At which strain along [11-20] under uniaxial stress does the band gap of NaBiS2 (R-3m) come to 1.303 eV, within 0.010 eV? Calculations with PBE, carried out in GPAW 26.7.0, are used to answer this. All calculations use crystal structures that had previously been relaxed with PBEsol. Runs are possible at 0, +1, +2 and +3 %, and at no intermediate or other setting.

The initial calculation at 0 % yields 1.499 eV. The first run, at the extreme setting, gave a value that was too high, which leaves only one direction open. The run at +1 % comes next and yields 1.435 eV. A linear estimate from the last two results places the target at about +3.1 %. The closest setting available, +3 %, gives 1.296 eV. This result is acceptable within the tolerance, which ends the search.